### AuSbS2 (C2/m): pressure for a specified lattice parameter a

This search finds the pressure for which AuSbS2 (C2/m) reaches a lattice parameter a of 6.955 Å, with a tolerance of 0.001 Å. Runs use PBE in VASP. Calculations can be set up at 0, 1, 2 and 4 GPa and at no other settings.

A first calculation at 0 GPa yields 7.016 Å.

The value is too high. Since pressure usually shortens the lattice parameters, the next run uses 2 GPa, which gives 6.955 Å.

The target is met within the tolerance, which ends the search.